# Selection by maximum zone-centre phonon frequency without LO shift from crystals that contain mercury

The search covers 11 crystals that contain mercury. Maximum zone-centre phonon frequency without LO shift is calculated successively with SevenNet-0+D3(BJ) in SevenNet until a value within 20.0 cm⁻¹ of 280.1 cm⁻¹ is found. Mean atomic mass is already known for each candidate:

| candidate | structure | mean atomic mass (u) |
|---|---|---|
| Al2HgS4 | spinel | 55 |
| ZnCdHgTe3 | P3m1 | 127 |
| K2HgF4 | I4/mmm | 51 |
| Hg5SeS4 | Imm2 | 121 |
| ZnHg2Se3 | C2 | 117 |
| CdHg2S3 | P3m1 | 102 |
| MgHg3O4 | Pm | 86 |
| Li2HgGeO4 | C222_1 | 44 |
| Hg3PBrO4 | P2_13 | 86 |
| CdHg4Te5 | I-4m2 | 155 |
| Hg2ICl | I4mm | 141 |

Earlier results for crystals that contain mercury show that those with a higher mean atomic mass mostly have a lower maximum zone-centre phonon frequency without LO shift. This guides the choice of candidates. The search starts with Hg3PBrO4, which gives 919.3 cm⁻¹. The value is too high. CdHg4Te5, whose mean atomic mass is higher at 155 u, is calculated next and gives 144.3 cm⁻¹. Linear estimate from the last two results: mean atomic mass ≈ 143 u. Nearest remaining candidate: Hg2ICl (141 u), result 230.9 cm⁻¹. Fitting a straight line to the last two points gives a mean atomic mass of about 133 u. ZnCdHgTe3, at 127 u, is the nearest match left. It yields 166.1 cm⁻¹. ZnCdHgTe3 does not follow the rule of thumb: its result lies further from the target. Mean atomic mass alone does not determine the outcome. Since the value is below the target, CdHg2S3 is chosen for its lower mean atomic mass (102 u). Result: 280.6 cm⁻¹. This crystal fits the search, which ends after five runs.